The search is for a crystal among 12 crystals of four elements whose volume per atom is 23.54 Å³ within 0.50 Å³. Calculations with LDA in VASP are done for one candidate at a time.

The mean atomic mass is already known for every candidate and is listed below.

```
candidate   structure  mean atomic mass (u)
CsBa2PBr2       P-6m2                  99.7
LuNbSe2O2       P-4m2                  76.3
Na2Au2TeSe       P4mm                 107.7
Y3ScPt4Bi4      P-43m                 160.7
ScAlGaN3         P3m1                  30.6
TaWSe2S2        P-6m2                  97.8
Lu2TaN3O         Immm                  84.1
Mn2FeAuO4        Pmmm                  53.3
CuBiSO         P4/nmm                  80.1
EuTi2PbO6       I-42m                  55.1
BaSrPt2As2      P-3m1                 127.5
Ba2ScTaO6       Fm-3m                  59.7
```

For crystals of four elements, earlier results show that a higher mean atomic mass mostly goes with a larger volume per atom. This was used to guide the choice.

The first candidate is Lu2TaN3O, for which a volume per atom of 12.80 Å³ is obtained.

To bring the result up, BaSrPt2As2 was tried, having a higher mean atomic mass of 127.5 u. It gives 23.75 Å³.

With the target of 23.54 Å³ matched within tolerance, the search ends at this crystal after two runs.